## C-axis lattice thermal conductivity at 300 K of SiO2 (rutile) as a function of strain along [100] under uniaxial stress

We look for the strain along [100] under uniaxial stress that brings the c-axis lattice thermal conductivity at 300 K of SiO2 (rutile) to 130.0 W/(m K) (tolerance 0.4 W/(m K)), calculating with r2SCAN in VASP 6.6.1. The calculations can be run at -3, -2, -1 and 0 % and at no other settings.

Starting at -2 %, the result is 133.2 W/(m K). That is too high, and one run does not show which way to go, so a second run is made at -3 %. It gives 134.8 W/(m K). A linear estimate from the last two points puts the target near 0.0 %. We run at 0 %, the closest setting, and get 127.2 W/(m K). A straight line through the last two runs reaches the target at about -1.1 %. The nearest available setting is -1 %, which gives 130.1 W/(m K). The result lies within the tolerance, and the search ends after four runs.